In this example we wanted to know at which pressure the mean nearest-neighbour distance of InAuSeS (R3m) reached 2.74 Å, within 0.01 Å. We answered this with PET-MAD-S 1.6 calculations in UPET 0.3.1. We could only run calculations at 0, 2, 4 and 6 GPa, so we limited the search to these settings.

As a starting point we chose 6 GPa. The result was 2.68 Å. At this point the value was too low. We knew that pressure usually brings the atoms closer together, so we chose 4 GPa as the next setting, on the side that this pointed to. It gave 2.70 Å. A linear estimate from the last two runs put the target near 0.0 GPa. We used 0 GPa, the closest setting we could take, and obtained 2.74 Å. That was close enough, and the search ended here.